A density of states near the Fermi level of 1.0 states/eV per atom, within 0.1 states/eV per atom, was sought among 10 crystals of space group P3m1 by calculating one candidate at a time with PBEsol in GPAW. The candidates are listed below together with their volume per atom, as determined in earlier calculations.

```
candidate  volume per atom (Å³)
GaSb2AsP2                27.367
Si3GeSn2                 25.046
NiCuPt                   12.577
HfNbN                    14.208
Hg2PCl                   28.005
SiGe3Sn2                 26.048
RhIr2Mo                  14.187
SiSn4C3                  17.188
Si4Ge3Sn                 22.725
CuAuBiSb                 21.951
```

Earlier results for crystals of space group P3m1 show that those with a larger volume per atom mostly have a lower density of states near the Fermi level. This relation was used to guide the choice of candidates.

1. The search was begun with GaSb2AsP2, for which 0.3 states/eV per atom was obtained.
2. As the value fell short of the target, SiSn4C3, whose volume per atom is smaller at 17.188 Å³, was calculated next and gave 0.3 states/eV per atom.
3. A crystal with a smaller volume per atom was needed after this low value, and NiCuPt, at 12.577 Å³, was calculated, giving 1.2 states/eV per atom.
4. A straight line through the last two results indicates a volume per atom near 13.602 Å³. Among those left, RhIr2Mo (14.187 Å³) is nearest and gave 0.9 states/eV per atom.

With this, the sought crystal was found after four runs in total.